Among 13 crystals that contain niobium, which one comes to a formation energy of −3.329 eV/atom, within 0.100 eV/atom? To find out, PBEsol calculations are run in VASP 6.6.1, one crystal at a time. Each candidate's mean atomic mass is known beforehand:

| candidate | structure | mean atomic mass (u) |
|---|---|---|
| Sr2NbRuO6 | P4/mbm | 46.5 |
| ScNbF8 | Amm2 | 29.0 |
| Hf2NbWGe8 | Pmmm | 101.2 |
| TaNbSi | Fmmm | 100.6 |
| NbAg | CsCl type | 100.4 |
| LiNbO3 | Pnma | 29.6 |
| TaNb7C4N4 | C2 | 58.5 |
| Ti3NbSi2Ge2 | Pmmm | 54.7 |
| Ti5Nb | Pmm2 | 55.4 |
| Ti3Nb3Al2C4 | P-3m1 | 43.7 |
| Nb4Fe4SbAs3 | P-43m | 78.5 |
| Ti2Nb2Co3Ru | Fmmm | 69.9 |
| Li2NbAgO4 | P-6m2 | 34.8 |

In previous results for crystals that contain niobium, the formation energy is mostly higher when the mean atomic mass is higher. That trend guides which candidate to try.

First calculated: Ti3NbSi2Ge2, giving −0.507 eV/atom.

Above the target. Next is ScNbF8, with a mean atomic mass of 29.0 u, which is lower. The calculation gives −3.372 eV/atom.

Since this lies within the tolerance, the search ends with this crystal.